Calculations with rigid-ion Morse in LAMMPS 22 Jul 2025 serve to establish the pressure at which BaO (NiAs type) attains a change in volume per atom of -14.671 %, within 0.600 %. The available runs are restricted to the settings 4, 8, 12 and 16 GPa.

At 16 GPa, the first run yields -17.291 %. Because the initial run was made at the extreme setting and its value was too low, the search could continue in one direction only. At 8 GPa the value is -10.621 %. Drawing a straight line through the two most recent results gives about 12.9 GPa for the target. The run at 12 GPa, the nearest available setting, gives -14.261 %. This lies within the tolerance, and the search is complete after three runs.

For reference, the complete sequence of runs is tabulated below.

| pressure (GPa) | change in volume (%) |
|---|---|
| 16 | -17.291 |
| 8 | -10.621 |
| 12 | -14.261 |